Picking from crystals of space group Cmmm by formation energy

Which of these 11 crystals of space group Cmmm reaches a formation energy of -0.55 eV/atom within 0.09 eV/atom? Running them in turn with PBE in the unnamed plane-wave code.

Known from earlier runs: the mean nearest-neighbour distance of each candidate. See the table.

```
candidate   mean nearest-neighbour distance (Å)
In3Sn                                      3.35
ZrTi3Se8                                   2.52
Hf2Sn3O10                                  2.09
CsRb3K2Br6                                 3.55
TaRuO4                                     2.01
ScNbO4                                     2.01
NbW                                        2.80
TiTa                                       2.84
Al2GaCo2Pt                                 2.51
ZrMo3N4                                    2.16
RbKFe4As4                                  2.57
```

We pick using a trend seen before in crystals of space group Cmmm. Those with a larger mean nearest-neighbour distance mostly have a higher formation energy. The trend is not assumed beyond crystals of space group Cmmm.

Run 1 is NbW. Its formation energy comes out at -0.05 eV/atom.

Over target, so smaller mean nearest-neighbour distance next. Candidate RbKFe4As4, mean nearest-neighbour distance 2.57 Å. Result: -0.28 eV/atom.

Linear estimate: mean nearest-neighbour distance near 2.30 Å. Nearest remaining candidate is ZrMo3N4, at 2.16 Å. Got -0.47 eV/atom.

That matches the target of -0.55 eV/atom. This is the crystal we looked for.